Aim: find the pressure at which the density of BaHf2PbO6 (P4/mmm) reaches 9.65 g/cm³, within 0.02 g/cm³. Calculations with PBEsol in VASP 6.6.1 answer this. Runs are possible only at 0, 2.5, 5 and 7.5 GPa.

The first run, at 0 GPa, gives 9.39 g/cm³. The value so far is too low. Since pressure raises the density, the next setting is 5 GPa. It gives 9.65 g/cm³. This is close enough. The search stops.